**Finding a target volume per atom among crystals of the CsCl type that contain chromium**

Which of 8 crystals of the CsCl type that contain chromium has a volume per atom of 36.0 Å³, within 0.8 Å³? I calculated the volume per atom with PBE in VASP 6.6.1, one candidate at a time.

The known mean atomic mass of the candidates is as follows.

```
candidate	mean atomic mass (u)
CrF	35.5
KCr	45.5
CsCr	92.5
BaCr	94.7
CrI	89.4
SrCr	69.8
NaCr	37.5
MgCr	38.2
```

For crystals of the CsCl type that contain chromium, earlier results indicate that a higher mean atomic mass mostly goes with a larger volume per atom, and I chose the candidates with this in mind. A first run for SrCr gives 32.7 Å³. That is too low, so I turned next to a crystal with a higher mean atomic mass: CrI, whose mean atomic mass is 89.4 u. It gives 27.0 Å³. The result for CrI moved away from the target, against the rule of thumb, so the mean atomic mass is not all that counts. I continue the search. Since the result is too low, the next candidate has a higher mean atomic mass. I chose BaCr (94.7 u), which gives 36.3 Å³. This is the crystal sought, with a value that matches 36.0 Å³ within the tolerance.